### Screening crystals that contain zinc for a given effective electron mass

Among 12 crystals that contain zinc, which reaches an effective electron mass of 0.546 mₑ to within 0.020 mₑ? Calculations with the unnamed plane-wave code at the r2SCAN level, one crystal at a time, decide it.

The band gap of each candidate is known from earlier calculations and listed below.

| candidate | band gap (eV) |
|---|---|
| Zn3CdSeS3 (P3m1) | 1.88 |
| Mg5ZnSe6 (P4/mmm) | 1.06 |
| HfZn4SiO8 (I-4) | 3.04 |
| Zn3Hg3Se2S4 (P3m1) | 0.63 |
| ZnCd8Hg3Se10S2 (P1) | 0.67 |
| ZnHgSe2 (Pna2_1) | 0.51 |
| BaSrZn2O4 (Amm2) | 2.75 |
| Mg3ZnF8 (Immm) | 6.40 |
| Li2ZnSiSe2S2 (C2) | 2.70 |
| ZnGeAs2 (I-42d) | 0.60 |
| Zn2GaNO2 (Cmc2_1) | 1.57 |
| MgZnF4 (I4_1md) | 5.52 |

Following earlier results for crystals that contain zinc, in which a larger band gap mostly came with a larger effective electron mass, the choice is made accordingly. First up is Mg5ZnSe6: 0.367 mₑ. Below the target, hence HfZn4SiO8 next, whose band gap of 3.04 eV is larger. Result: 0.359 mₑ. The result for HfZn4SiO8 moved away from the target, against the rule of thumb, so the band gap is not all that counts. The search continues. Since the value is too low, we pick MgZnF4 with its larger band gap (5.52 eV) and obtain 0.507 mₑ. A linear estimate from the last two results points to a band gap near 6.17 eV, so we take Mg3ZnF8 (6.40 eV), the nearest remaining, and get 0.539 mₑ. The target, 0.546 mₑ, is met within tolerance, so the search ends with this crystal after four runs.